Tuning the in-plane stress of Ti3Pt3SiGe2 (P3m1) by biaxial strain in the (0001) plane

At which biaxial strain in the (0001) plane does the in-plane stress of Ti3Pt3SiGe2 (P3m1) come to -3.09 GPa, within 0.30 GPa? We answer this with PBE calculations in VASP 6.6.1. Runs are available at -1, -0.5, +0.5 and +1 % and at no other setting.

We start at +1 % and obtain 2.82 GPa.
It is known that more stretching needs more tensile stress. As the present result is too high, the search continues with -0.5 % and finds -1.47 GPa.
A straight line through the last two runs reaches the target at about -1.07 %. The nearest available setting, -1 %, gives -2.98 GPa.
That meets the target of -3.09 GPa within the tolerance, and the search stops after three runs.